Calculations with vdW-DF-C09 in SIESTA 5.4.2, done for one candidate at a time, are used to find which of 15 crystals that contain oxygen has a density of 5.0 g/cm³, within 0.1 g/cm³. The following table lists the known mean atomic mass of every candidate.

```
candidate           mean atomic mass (u)
Zr2Al2O7 (C2/m)                     31.7
Ba2NbPbO6 (P4/mmm)                  67.1
NaV2HO6 (R3)                        22.2
Re3MoO12 (P4/mmm)                   52.9
Ca2TiSnO6 (Fm-3m)                   34.3
GeSnO2 (P4/nmm)                     55.8
YAlO3 (P6_3/mmc)                    32.8
Zn2CdO3 (P3m1)                      48.5
BaHgO2 (R-3m)                       92.5
Li2VSbO6 (R-3)                      28.3
TiGe4SnO12 (C2)                     36.1
Mg2ScTaO6 (Fm-3m)                   37.1
InSi2PO8 (I-4m2)                    27.5
Sr2TiTaO6 (P4/mmm)                  50.0
Hf2Al2O7 (C2/m)                     47.5
```

In earlier results for crystals that contain oxygen, those with a higher mean atomic mass were mostly the ones with a higher density. This is used to pick the next candidate.

The first candidate is Zr2Al2O7, with a density of 4.3 g/cm³.

With the value below the target, Hf2Al2O7 is tried next for its higher mean atomic mass of 47.5 u. The result is 6.6 g/cm³.

From a linear estimate through the last two results, the target lies near a mean atomic mass of 36.5 u. The closest remaining candidate is TiGe4SnO12, at 36.1 u, which gives 4.5 g/cm³.

According to a straight line through the last two results, the target corresponds to a mean atomic mass near 38.8 u. Mg2ScTaO6, whose mean atomic mass of 37.1 u is closest among those left, yields 4.9 g/cm³.

This is the crystal that was looked for, and the search ends here.